Here the question is at what biaxial strain in the (100) plane the strain normal to the plane of K2NiAs2 (Cmcm) comes to -1.44 % within 0.20 %, and it is answered by LDA calculations run in VASP. Runs are restricted to -2.4, -1.2, +1.2 and +2.4 %.

At -1.2 %, the initial value is 1.19 %.

Given that a crystal that is stretched in a plane usually gets thinner across it, and that the value so far is too high, the next setting is +1.2 %. It gives -0.74 %.

Next, +2.4 % is chosen as the available setting nearest to +2.1 %, where a straight line through the last two results meets the target. It gives -1.35 %.

Since this is within the tolerance, no further runs are needed, and the search is complete after three runs.